### Locating a prescribed minimum direct gap among crystals of four elements

This section reports on a search among 12 crystals of four elements for one with a minimum direct gap of 1.405 eV, with a tolerance of 0.060 eV. Each candidate is calculated in turn with r2SCAN in GPAW. The table below records the volume per atom of the candidates, taken from earlier calculations.

| candidate | structure | volume per atom (Å³) |
|---|---|---|
| CsMgAgSe2 | P-4m2 | 31.4 |
| NaLuCo4O8 | F-43m | 10.4 |
| Al2BAsP2 | I-4m2 | 18.2 |
| SrLi3GaTe4 | P-43m | 31.6 |
| AlBSbP | P3m1 | 19.5 |
| BeCdSeS | P3m1 | 21.0 |
| SnPbSeS | Amm2 | 26.9 |
| Na2InAgF6 | Fm-3m | 16.8 |
| ScTaPb2O6 | P4/mmm | 13.4 |
| Ba2NbInO6 | Fm-3m | 14.3 |
| CsSnIBr2 | Amm2 | 42.2 |
| Mg3Zn2CdTe6 | P31m | 32.1 |

Among crystals of four elements, earlier results indicate that a larger volume per atom mostly goes with a smaller minimum direct gap. The selection of candidates is guided accordingly. The search started from CsMgAgSe2, for which the calculated minimum direct gap is 0.901 eV. The result lies below the target. Accordingly, SnPbSeS was selected, whose volume per atom of 26.9 Å³ is smaller. Its calculation yielded 1.088 eV. The last two results, taken on a straight line, point to a volume per atom of approximately 19.3 Å³. This is best matched among the remaining crystals by AlBSbP, with 19.5 Å³. The result was 1.443 eV. This crystal meets the requirement, and the search is accordingly closed.